Search over share of As replaced by Bi for the lattice parameter a of AlAs (zinc blende)

Target: lattice parameter a of 5.714 Å for AlAs (zinc blende), within 0.004 Å. Setting to vary: share of As replaced by Bi. Calculations with PBEsol in the unnamed plane-wave code. The available settings are 0, 3.7, 6.25 and 12.5 %. Nothing in between can be run.

Initial setting 0 %. Got 5.675 Å.

The value from the first run was too low. That run was already at an end of the available settings. So the search moves to the one side left. Next is 6.25 %, with 5.714 Å.

This is within the tolerance of the target. The search ends.